## Adjustment of pressure to obtain a prescribed lattice parameter a for TiTa2NbN4 (P2/m)

For TiTa2NbN4 (P2/m), the pressure is varied until the lattice parameter a comes within 0.002 Å of 5.299 Å, with each setting calculated in UPET at the PET-OMAD-S level. Only the settings 0, 1.5, 3 and 6 GPa are available for runs.

At 0 GPa, a value of 5.309 Å is obtained in the first run.
The next setting is 3 GPa, since the value so far is too high and pressure usually shortens the lattice parameters. The run with 3 GPa returns 5.289 Å.
A straight line through the last two runs reaches the target at about 1.5 GPa. The nearest available setting, 1.5 GPa, is used next and gives 5.299 Å.
This result is accepted as within the tolerance, and the search is concluded.